**Adjusting the strain along [100] under uniaxial stress to obtain a chosen maximum zone-centre phonon frequency without LO shift for TiGeO4 (P2_1/c)**

Using Quantum ESPRESSO with PBEsol, runs at several settings were made to find the strain along [100] under uniaxial stress at which the maximum zone-centre phonon frequency without LO shift of TiGeO4 (P2_1/c) is 808.5 cm⁻¹, within 0.7 cm⁻¹. Only the settings -4.5, -3, -1.5 and 0 % were available for the runs.

At 0 %, the first calculation gives 795.4 cm⁻¹. A value below the target was obtained in the first run, which used a setting at one end of the range. The search is therefore continued on the one remaining side, with −3 %. The result is 805.2 cm⁻¹. The last two runs give a straight line that meets the target at roughly −4.0 %, and the run at the closest available setting, −4.5 %, gives 808.8 cm⁻¹. This meets the target of 808.5 cm⁻¹ within the tolerance, which brought the search to an end.